**Finding the strain along [100] under uniaxial stress that gives Al5InSb6 (C222) a chosen volume per atom**

At which strain along [100] under uniaxial stress does the volume per atom of Al5InSb6 (C222) come to 30.38 Å³? The tolerance is 0.02 Å³. To answer this, I ran PBEsol calculations in VASP 6.6.1. The calculations can only be done at 0, +1.2, +2.4 and +3.6 %.

The first run, at 0 %, gives 30.13 Å³.

So far the result is too low. Since stretching a crystal usually gives it more volume, the next setting should be +2.4 %. The run with +2.4 % gives 30.37 Å³.

This value is close enough to 30.38 Å³. No further runs are needed.